There are 8 candidates, all crystals of space group Pbam. The goal is a longitudinal speed of sound of 4.55 km/s, with a tolerance of 0.10 km/s. Calculations use MACE-MPA-0 in MACE 0.3.16, one crystal at a time. For every candidate, the mean atomic mass is already known:

| candidate | mean atomic mass (u) |
|---|---|
| Ca2GeO4 | 31.0 |
| Nb2Se5 | 83.0 |
| Ca2SnO4 | 37.6 |
| Ca2PbO4 | 50.2 |
| Cd2SnO4 | 58.2 |
| Ba2SnO4 | 65.3 |
| Zn2SiO4 | 31.8 |
| Al2Ga2Bi2S9 | 60.0 |

The choice is guided by earlier results for crystals of space group Pbam. There, a higher mean atomic mass usually means a lower longitudinal speed of sound. The opening candidate, Cd2SnO4, yields 5.15 km/s. The result exceeds the target. So the search moves to a higher mean atomic mass, picking Ba2SnO4 (65.3 u). The result is 4.54 km/s. This is the crystal sought. The search ends.